Selecting from crystals that contain scandium by minimum direct gap

This example searches 9 crystals that contain scandium for a minimum direct gap of 2.6 eV, within 0.1 eV. Using the unnamed code with r2SCAN, we calculate the candidates one by one. We begin with what is already known. Earlier calculations provide the mean nearest-neighbour distance for every candidate, and these values are collected here.

```
candidate	mean nearest-neighbour distance (Å)
ScBiO3 (R32)	2.168
YSc2InN4 (I4/mmm)	2.310
Sc2HgS4 (P-42m)	2.468
YScO3 (cubic perovskite)	2.157
YSc2N3 (P2_1/m)	2.260
Sc2O3 (Pna2_1)	2.011
LaScSe3 (Pnma)	2.738
ScNbPb2O6 (Amm2)	2.029
ScAlGa4In2S12 (P1)	2.366
```

The choice is guided by earlier results for crystals that contain scandium. In these, a larger mean nearest-neighbour distance mostly comes with a smaller minimum direct gap.

1. For the first candidate, YScO3, the minimum direct gap is 2.9 eV.
2. Too high. ScBiO3, with a larger mean nearest-neighbour distance of 2.168 Å, comes next. It yields 2.6 eV.

This crystal therefore meets the target, and the search stops after two runs.